Here we search for the shear strain between [1-100] and [11-20] that brings the mean nearest-neighbour distance of NbMoAs2 (P-6m2) to 2.6128 Å within 0.0008 Å, using PET-OMat-S in UPET. Our choice is restricted to 0, +1.2, +2.4 and +3.6 %, because these are the only settings at which a run can be done.

We start at 0 % and obtain 2.6182 Å. With the first run at one end of the range giving too high a value, the search can only continue toward the other end. The next step is +2.4 %, which yields 2.6070 Å. A straight line through the last two runs reaches the target at about +1.2 %. The nearest setting available is +1.2 %, and it gives 2.6129 Å. This matches the target of 2.6128 Å within the tolerance, so the search stops after three runs.